### Finding the biaxial strain in its plane that gives SnSe2 (single layer) its desired maximum zone-centre phonon frequency without LO shift

Calculations with PBE, performed in GPAW 26.7.0, are used to locate the biaxial strain in its plane at which SnSe2 (single layer) has a maximum zone-centre phonon frequency without LO shift of 239.9 cm⁻¹, within 0.5 cm⁻¹. Within this study, a crystal can be computed at 0, +0.5, +1 and +2 % only.

At 0 %, the starting point, the calculation returns 249.7 cm⁻¹. Since the first run already used an extreme setting and its result came out too high, there was no choice about the direction of the next step. That step was +1 %, with a result of 245.0 cm⁻¹. Drawing a straight line through the last two points places the target near +2.09 %. The run is made at +2 %, the nearest possible setting, and returns 240.2 cm⁻¹. That is close enough to the target of 239.9 cm⁻¹, so the search stops after three runs.